## Locating the pressure at which ZnO (wurtzite) reached the desired mean nearest-neighbour distance

For ZnO (wurtzite), the aim was to find the pressure at which the mean nearest-neighbour distance came to 1.9451 Å, to within 0.0020 Å. This was done by calculations with PET-MAD-S 1.6, using UPET. Calculations could be performed at 0, 2, 4, 6 and 8 GPa, and at these settings alone.

Starting at 0 GPa, the calculation gave 1.9692 Å.

So far the result had been too high. It is known that pressure usually brings the atoms closer together. The search therefore moved to 4 GPa, and this gave 1.9525 Å.

A straight line through the two most recent runs met the target at roughly 5.8 GPa. Since 6 GPa was the nearest available setting, it was taken next. It gave 1.9447 Å.

This result met the target of 1.9451 Å within the tolerance, which ended the search after three runs.

The runs described above are listed in the table below in the order in which they were carried out.

```
pressure (GPa),mean nearest-neighbour distance (Å)
0,1.9692
4,1.9525
6,1.9447
```